A screen of crystals of space group P3m1 for a given minimum direct gap

We look for a minimum direct gap of 1.751 eV, within 0.200 eV, among 11 crystals of space group P3m1. Each candidate is calculated separately. The method is mBJ, the program VASP. The structures used here come from an earlier relaxation with r2SCAN. For each candidate we already know the mean atomic mass:

```
candidate   mean atomic mass (u)
MgHg2O3                    78.91
MgZn2O3                    33.84
LaLuO3                     72.38
MgCd2O3                    49.52
AlGa4InN6                  42.06
La2Lu2Y2O9                 63.30
MgCdHgSe3                  95.70
Al2BN3                     17.80
Al3SbAsP                   51.43
HgCdTe2                   142.05
Mg4TeSe3                   57.72
```

For crystals of space group P3m1, earlier results link mean atomic mass and minimum direct gap. Where the mean atomic mass is higher, the minimum direct gap is mostly smaller. This helps us pick candidates. We begin with Al3SbAsP and obtain 1.357 eV. This lies below the target. So we move to a lower mean atomic mass. AlGa4InN6 has 42.06 u and gives 1.881 eV. The result is close enough to 1.751 eV, and the search stops here.